For TiWN2 (R-3m) we are looking for the pressure that gives a volume per atom of 9.84 Å³, with a tolerance of 0.01 Å³. The calculations use PBE in Quantum ESPRESSO. The list of possible settings is short: 0, 1.5, 3 and 6 GPa. Nothing outside that list can be run.

The first run is at 3 GPa, and it gives 9.80 Å³.

The value so far is too low. We know that pressure lowers the volume per atom, so the next setting should be on the side this points to. That is 0 GPa, and it gives 9.89 Å³.

Putting a straight line through the last two results puts the target at roughly 1.7 GPa. The closest setting is 1.5 GPa, and there we get 9.84 Å³.

This is close enough to 9.84 Å³, and we can stop after three runs.